At what biaxial strain in the (001) plane is the volume per atom of TaNbP2 (Pc) equal to 15.355 Å³, within 0.030 Å³? We answer with PBEsol runs in VASP 6.6.1. Runs are possible only at -1.5, -0.75, 0, +0.75 and +1.5 %.

The first run, at 0 %, gives 15.503 Å³. Because stretching a crystal usually gives it more volume, a result that is too high calls for -0.75 % next. It gives 15.372 Å³. The result meets the target 15.355 Å³ within the tolerance, so no further run is needed.